The task is to find, among 14 crystals that contain lanthanum, a crystal with a formation energy of -2.93 eV/atom within 0.10 eV/atom. We use MACE-MPA-0 in MACE 0.3.16 and treat the candidates one by one. Previous calculations provide the volume per atom of all candidates, and the following table summarizes them.

```json
[
  {"candidate": "LaErO3", "structure": "P3m1", "volume per atom (Å³)": 15.1},
  {"candidate": "La2MgHfO6", "structure": "R3", "volume per atom (Å³)": 13.4},
  {"candidate": "La4Hf3TiO14", "structure": "R-3m", "volume per atom (Å³)": 14.0},
  {"candidate": "LiLaTi2O6", "structure": "I-42m", "volume per atom (Å³)": 11.6},
  {"candidate": "LaTiAlPbO6", "structure": "F-43m", "volume per atom (Å³)": 11.8},
  {"candidate": "LaPdSn", "structure": "half-Heusler", "volume per atom (Å³)": 27.7},
  {"candidate": "LaYAl2O6", "structure": "R-3", "volume per atom (Å³)": 10.8},
  {"candidate": "LaNi2As2", "structure": "P4/nmm", "volume per atom (Å³)": 17.3},
  {"candidate": "La2S2O", "structure": "P2_1/c", "volume per atom (Å³)": 22.7},
  {"candidate": "La2CdSi", "structure": "Amm2", "volume per atom (Å³)": 29.0},
  {"candidate": "LaY3Cl12", "structure": "P-6", "volume per atom (Å³)": 25.7},
  {"candidate": "LaYH2O4", "structure": "Pm", "volume per atom (Å³)": 12.5},
  {"candidate": "LaYCu2O4", "structure": "P2/m", "volume per atom (Å³)": 17.1},
  {"candidate": "LaTa2AlO8", "structure": "P2", "volume per atom (Å³)": 12.4}
]
```

Among crystals that contain lanthanum, a larger volume per atom mostly goes with a higher formation energy, as earlier results show. The search uses this relation to choose its candidates.

1. We begin with LaY3Cl12, which gives -2.42 eV/atom.
2. Since the result exceeds the target, the next candidate has a smaller volume per atom. We take La2S2O (22.7 Å³) and find -2.75 eV/atom.
3. Too high a value calls for a smaller volume per atom. With 17.3 Å³, LaNi2As2 fits, and its calculation yields -0.87 eV/atom.
4. Contrary to the rule of thumb, LaNi2As2 takes us further from the target. The volume per atom alone does not decide the outcome, and the search goes on. We are above the target and move to LaYAl2O6, whose volume per atom of 10.8 Å³ is smaller. This gives -3.44 eV/atom.
5. The last two results, joined by a straight line, point to a volume per atom of about 12.1 Å³. Of the candidates left, LaTiAlPbO6 (11.8 Å³) comes closest, and its calculation returns -2.93 eV/atom.

Here the result agrees with the target of -2.93 eV/atom, which identifies this crystal as the one sought.